Which share of As replaced by Ge gives PtAs (NiAs type) a lattice parameter c of 5.4459 Å within 0.0005 Å? Calculations with PET-OMAD-S in UPET answer this. No settings other than 0, 6.25, 12.5 and 25 % can be run.

At 12.5 %, the first calculation yields 5.4367 Å.

The result falls short of the target. A run at 6.25 % shows which way to move, giving 5.4414 Å.

A straight line through the two latest results crosses the target at roughly 0.3 %. With 0 % as the nearest available setting, the run gives 5.4458 Å.

That matches the target of 5.4459 Å within the tolerance, and the search stops here.